This section determines the share of P replaced by As at which the mean nearest-neighbour distance of TaP (I4_1md) equals 2.5376 Å to within 0.0040 Å, using PET-OMAD-S calculations in UPET 0.3.1. Calculations can be carried out only at 0, 25, 50, 75 and 100 %.

The initial run is made at 75 % and yields 2.5577 Å. This exceeds the target. To establish which way the value changes, a second run is made at 50 %, with the result 2.5372 Å. The target, 2.5376 Å, is thus reached within the tolerance after two runs.